At what biaxial strain in the (100) plane does the minimum direct gap of Cd3HgTe4 (Cm) reach 0.64 eV, within 0.02 eV? Calculations with GLLB-SC in GPAW 26.7.0 answer this. PBEsol was used for the relaxation that preceded these calculations. Calculations can be done for -1, 0, +1 and +2 % and for no other setting.

Start at 0 %. This gives 0.81 eV. The result lies above the target. Which way to move is not yet clear, so a second run follows at −1 %. It gives 0.82 eV. The direction was wrong. We turn to +2 %, on the other side, which gives 0.61 eV. The results at 0 % and +2 % bracket the target. Next is +1 %, which lies between them. It gives 0.69 eV. Result of the search: no setting fits. 0.64 eV sits between the values for the neighbours +1 % and +2 %, and both are too far off. The nearer is +2 %, at 0.61 eV. Joining the two results by a straight line gives about +1.6 %.

The table lists all runs in the order they were made.

| strain (%) | minimum direct gap (eV) |
|---|---|
| 0 | 0.81 |
| −1 | 0.82 |
| 2 | 0.61 |
| 1 | 0.69 |